We wish to determine the pressure for which NiPt (P4/mmm) has a density of states near the Fermi level of 1.768 states/eV per atom, allowing a tolerance of 0.010 states/eV per atom. Each trial is a calculation with WC, carried out in GPAW 26.7.0. The search is restricted to the settings at which runs can be performed, namely 0, 4, 8 and 16 GPa.

The first run, at 0 GPa, gives 1.973 states/eV per atom. The first run was made at the extreme setting, and the value obtained is too high. Only settings on one side remain, so 8 GPa is taken next. It gives 1.863 states/eV per atom. A linear estimate from the last two results places the target near 14.9 GPa. We therefore run at 16 GPa, the nearest setting available, and obtain 1.771 states/eV per atom. The result therefore meets the target within the tolerance. In total, three runs were needed.

The following table gathers the runs just described, arranged in the order in which they were performed.

| pressure (GPa) | DOS within 0.2 eV of the Fermi level (states/eV per atom) |
|---|---|
| 0 | 1.973 |
| 8 | 1.863 |
| 16 | 1.771 |